This problem asks for the biaxial strain in the (11-20) plane that brings the strain normal to the plane of Zr2Nb3C2N3 (R3m) to -1.39 %, within 0.20 %. Each run is a PET-OMat-S calculation in UPET. Calculations can be carried out only at the following settings: -2, -1, +1 and +2 %.

The search begins at -2 %, where the result is 1.61 %. It is known that a crystal that is stretched in a plane usually gets thinner across it. As the value so far is too high, the next setting lies on the side this indicates, and the run at -1 % gives 0.79 %. The straight line through the two most recent results meets the target at roughly +1.7 %. At +2 %, the nearest setting available, the result is -1.46 %. The result agrees with the target of -1.39 % within the tolerance, so the search is complete after three runs.

The following table records each of the runs described above, in the order in which they were made.

| strain (%) | normal strain (%) |
|---|---|
| -2 | 1.61 |
| -1 | 0.79 |
| 2 | -1.46 |